Searching crystals that contain magnesium for one with a wanted density

You wanted to know which of the 15 crystals that contain magnesium has a density of 6.35 g/cm³, within 0.10 g/cm³. Since the density has to be calculated for one candidate at a time, I ran them one after another with PET-OMat-S in UPET.

The mean atomic mass was known beforehand for all candidates, and I have listed it in the table below.

```
candidate	mean atomic mass (u)
MgCdSe2 (I-42d)	73.7
Mg4Te2SeS (P-42m)	57.9
MgH2 (Pnma)	8.8
Mg3CdTe3Se (P4/mmm)	80.9
MgCoO2 (Pmn2_1)	28.8
Li4MgZnSiGeO8 (Pm)	21.6
Li2MgSiGe2 (R3m)	35.3
Mg3CdTe4 (P-43m)	87.0
Mg8Te3Se4S (P3m1)	57.8
Mg2NF (I4_1/amd)	20.4
LaMg2Co9 (R-3m)	59.8
Mg3ZnO4 (P-43m)	25.3
MgCdHg3Te5 (Imm2)	137.6
LaMgAg2 (Heusler)	94.7
Mg2ZnTeSe2 (P-3m1)	66.6
```

The choice was guided by earlier results for crystals that contain magnesium, where those with a higher mean atomic mass mostly also have a higher density.

To begin with I took Mg2NF, which gave 3.00 g/cm³. Since the result was below the target, I moved to Mg3CdTe4, with a higher mean atomic mass of 87.0 u, and got 4.13 g/cm³. This was too low, which called for a higher mean atomic mass. I chose MgCdHg3Te5 at 137.6 u, and the result was 6.29 g/cm³. That makes this crystal the one being looked for, and the search stops here.